The maximum zone-centre phonon frequency without LO shift of crystals of two elements and a search for a chosen value

Here we search 12 crystals of two elements for one whose maximum zone-centre phonon frequency without LO shift comes to 516.89 cm⁻¹ within 10.00 cm⁻¹. Calculations with PBE in the unnamed code are run for one candidate at a time. Earlier calculations already give the bulk modulus of each candidate, as listed in the following table.

```
candidate   structure  bulk modulus (GPa)
TaMo             Cmmm               225.2
TiC         rock salt               251.6
InCd3      Cu3Au type                37.5
Pd2Si          I4/mmm               158.9
ZrTa2            Fmmm               144.3
MgSe        rock salt                60.7
AlRh        CsCl type               195.7
MoN           WC type               348.3
VO2            rutile               226.3
MnSi2          I4/mmm               188.2
RuSi        CsCl type               254.6
BaF2         fluorite                54.0
```

For crystals of two elements, earlier results show that the bulk modulus and the maximum zone-centre phonon frequency without LO shift mostly rise together, so that a higher bulk modulus goes with a higher maximum zone-centre phonon frequency without LO shift. We used this trend to pick the next candidate.

Our first choice is MgSe, with a calculated maximum zone-centre phonon frequency without LO shift of 172.54 cm⁻¹.

That lies below the target, so we move to TiC, which has a higher bulk modulus of 251.6 GPa. The calculation gives 512.78 cm⁻¹.

This crystal fulfils the target of 516.89 cm⁻¹. It is the one we were looking for, found after two runs.